We looked for a density of 2.75 g/cm³, within 0.20 g/cm³, among 13 crystals with the rock-salt structure. One candidate at a time was calculated with r2SCAN in VASP.

The candidates and their known mean atomic mass are listed below.

| candidate | mean atomic mass (u) |
|---|---|
| LiBr | 43.4 |
| NaI | 74.9 |
| MnSi | 41.5 |
| KCl | 37.3 |
| CuI | 95.2 |
| VN | 32.5 |
| ScTl | 124.7 |
| InSe | 96.9 |
| LaSe | 108.9 |
| SnAs | 96.8 |
| CsH | 67.0 |
| NiSi | 43.4 |
| TiSi | 38.0 |

For crystals with the rock-salt structure, earlier results indicate that the density is mostly higher where the mean atomic mass is higher. The choice of candidates follows this trend. The first candidate was ScTl, with a density of 7.96 g/cm³. The value was too high. The next candidate, KCl, has a lower mean atomic mass of 37.3 u, and it gave 1.98 g/cm³. The last result fell short of the target. We therefore moved to a higher mean atomic mass and calculated NiSi (43.4 u), obtaining 5.54 g/cm³. A linear estimate from the last two results places the target near a mean atomic mass of 38.6 u. The closest remaining candidate is TiSi (38.0 u), which gave 3.82 g/cm³. The search ended without a match. Given the results so far and the rule that guided the search, the wanted crystal should have a mean atomic mass between 37.3 u and 38.0 u. None of the untried candidates falls within this interval. The closest result was that of KCl, at 1.98 g/cm³.